### A search among crystals that contain indium for a prescribed effective electron mass

Among 9 crystals that contain indium, we seek one with an effective electron mass of 0.11 mₑ to within 0.02 mₑ, calculating the effective electron mass with PBEsol in VASP for one candidate at a time. The candidates are listed below together with their band gap, as obtained in earlier calculations.

| candidate | structure | band gap (eV) |
|---|---|---|
| InOF | R-3m | 1.349 |
| ZnGaInSe4 | I-4 | 1.113 |
| YAl4In3O12 | R3 | 2.800 |
| Al4InSb2As3 | Cm | 0.917 |
| CsInBrCl | P4mm | 2.498 |
| GaInCu2O4 | R-3m | 0.462 |
| YSc2InO6 | R3 | 3.846 |
| AlIn7AsP7 | Pm | 0.581 |
| Zn2GaIn3Te8 | C2 | 0.856 |

Among crystals that contain indium, previous calculations show that a larger band gap generally accompanies a larger effective electron mass. The selection is informed by this correlation.

We begin with InOF, for which the effective electron mass is 0.19 mₑ.

As this exceeds the target, a crystal with a smaller band gap is chosen next: Zn2GaIn3Te8, with 0.856 eV, which gives 0.10 mₑ.

Agreement with 0.11 mₑ is achieved within the tolerance, identifying this crystal as the one sought.